At which strain along [0001] under uniaxial stress does the volume per atom of BaTiO3 (P6_3/mmc) reach 13.43 Å³, within 0.02 Å³? Calculations with SevenNet-0+D3(BJ) in SevenNet 0.13.0 are used to find out. Calculations are available only at -2, -1, 0, +1 and +2 %.

Starting at −1 %, the calculation returns 13.26 Å³. So far the result is too low. It is known that stretching a crystal usually gives it more volume. The search therefore moves to 0 %, which gives 13.33 Å³. By a linear estimate from the two most recent runs, the target lies at about +1.4 %. At +1 %, the nearest available setting, the result is 13.40 Å³. The value moved toward the target without reaching it, so the search continues to +2 %. There the result is 13.48 Å³. The results for +1 % and +2 %, two neighbouring settings, enclose the target of 13.43 Å³, yet neither is within the tolerance. No setting is found. The best available is +1 %, with 13.40 Å³. Linear interpolation between the two suggests about +1.4 %.

The following table summarises each run in turn, from first to last.

```
strain (%)	volume per atom (Å³)
-1	13.26
0	13.33
1	13.40
2	13.48
```